Identifying a crystal with a required ionisation energy among films with (001) faces

The aim of this search is to identify, among 8 films with (001) faces, one whose ionisation energy equals 5.509 eV to within 0.100 eV. Each candidate was calculated individually with VASP 6.6.1 at the HSE06 level. The structures employed here were taken from earlier relaxations performed with PBE. The following table lists, for each candidate, the band gap established in earlier calculations.

```json
[
  {"candidate": "ScN(001)", "crystal structure": "–", "film": "11 Å, Sc at the surface", "band gap (eV)": 1.024},
  {"candidate": "CsI3(001)", "crystal structure": "Pnma", "film": "5.2 Å", "band gap (eV)": 3.032},
  {"candidate": "Hg2As3I(001)", "crystal structure": "C2/c", "film": "4.2 Å", "band gap (eV)": 1.975},
  {"candidate": "SnO2(001)", "crystal structure": "rutile", "film": "4.9 Å", "band gap (eV)": 1.829},
  {"candidate": "PtSnSe(001)", "crystal structure": "P2_13", "film": "12.7 Å", "band gap (eV)": 0.882},
  {"candidate": "Ge2Sn3O10(001)", "crystal structure": "–", "film": "8 Å, Ge at the surface", "band gap (eV)": 1.970},
  {"candidate": "CsCl(001)", "crystal structure": "rock salt", "film": "3.5 Å", "band gap (eV)": 5.451},
  {"candidate": "SiO2(001)", "crystal structure": "P4_12_12", "film": "7.1 Å", "band gap (eV)": 5.264}
]
```

Among films with (001) faces, a larger band gap has in earlier results mostly gone with a higher ionisation energy. The selection of candidates was guided accordingly. The first calculation, for ScN(001), yields an ionisation energy of 4.051 eV. This is too low, so a crystal with a larger band gap was chosen next: CsI3(001), with a band gap of 3.032 eV. It gives 6.850 eV. From the last two results, a linear estimate gives a band gap of approximately 2.070 eV. Among the candidates not yet calculated, Hg2As3I(001) (1.975 eV) is nearest, and its value is 5.507 eV. With a value of 5.507 eV, Hg2As3I(001) meets the target of 5.509 eV after three runs.